The aim was to find the biaxial strain in the (100) plane at which the volume per atom of MgZn4O5 (Cm) reached 12.46 Å³, within 0.02 Å³. This was determined by calculations with SevenNet-l3i5 in SevenNet 0.13.0. At no setting other than -2, -1, 0, +1 and +2 % was a run possible.

A first calculation at −2 % yielded 12.12 Å³.

The value so far was too low. Since stretching a crystal usually gives it more volume, the next run used −1 %, which gave 12.24 Å³.

The straight line through the two most recent results crossed the target near +0.8 %. At +1 %, the nearest available setting, the result was 12.47 Å³.

The target of 12.46 Å³ was thereby met within the tolerance, and the search ended after three runs.